Which of the crystals of four elements has the wanted volume per atom

Our target is a volume per atom of 24.640 Å³, with a tolerance of 0.600 Å³, somewhere among 11 crystals of four elements. We calculate the candidates one by one with r2SCAN-L in VASP 6.6.1. The following table gives the known mean atomic mass of each candidate.

```
candidate             mean atomic mass (u)
MgGeAsP (I2_12_12_1)                  50.7
Mg4CdSe3S2 (I-4m2)                    51.1
AlCd2AgS4 (I-42m)                     61.0
Al3NiPtRu (P4mm)                      72.6
LiAlC2O6 (R-3)                        15.4
Ga2CdPbAs4 (I-42m)                    94.8
CdAg2SnSe4 (I-42m)                    95.3
Ba2TiTaO6 (Fm-3m)                     59.9
Ga2CdSnAs4 (I-42m)                    83.8
Ga2Ag2TeSe3 (C2)                      90.0
WMoSi2C4 (P3m1)                       48.0
```

To choose the next candidate, the workflow relies on earlier results for crystals of four elements: in these, a higher mean atomic mass mostly comes with a larger volume per atom.

Our first calculation, for MgGeAsP, gives a volume per atom of 23.295 Å³. Too low, so we choose a higher mean atomic mass. The next candidate is Mg4CdSe3S2 (51.1 u), which gives 24.986 Å³. Since this matches 24.640 Å³ within the tolerance, the search ends with this crystal.